This entry tracks a search over biaxial strain in the (001) plane for Mg3MnO4 (Pm-3m). The target is a strain normal to the plane of 1.775 % within 0.200 %, and each run uses PBEsol in VASP. Available settings for the runs: -2, -1, +1 and +2 %, and no others.

At +2 %, the first calculation returns -1.539 %.

With the value too low and the fact that a crystal that is stretched in a plane usually gets thinner across it, +1 % is the next setting to run. It yields -0.790 %.

Drawing a straight line through the two latest results puts the target at about -2.4 %, so -2 % is used as the nearest available setting. Result: 1.715 %.

This meets the tolerance. Search finished.